The aim is a crystal among 12 crystals of space group Fd-3m whose formation energy is -3.6410 eV/atom, within 0.1000 eV/atom. The formation energy is obtained with PBE in VASP for one candidate after another.

The table lists the mean nearest-neighbour distance of each candidate from earlier calculations.

| candidate | mean nearest-neighbour distance (Å) |
|---|---|
| Y2Hf2O7 | 2.13 |
| Zn3S4 | 2.37 |
| RbSbP2 | 3.06 |
| LiPb | 3.22 |
| NaSb | 3.32 |
| Sn3As4 | 2.75 |
| CaMgO2 | 2.24 |
| CsW2Se6 | 2.69 |
| Y2Ge2O7 | 2.00 |
| CsAlO2 | 2.18 |
| Ga2Ge2O7 | 1.94 |
| AgAu | 2.93 |

Earlier data on crystals of space group Fd-3m show that the formation energy is mostly higher where the mean nearest-neighbour distance is larger. This holds for crystals of space group Fd-3m and directs the search.

For NaSb, the first candidate, the formation energy comes out as -0.1461 eV/atom. This is too high, so a crystal with a smaller mean nearest-neighbour distance is next: Y2Hf2O7, at 2.13 Å. It gives -3.5860 eV/atom. This crystal satisfies the target, and no further candidates are needed.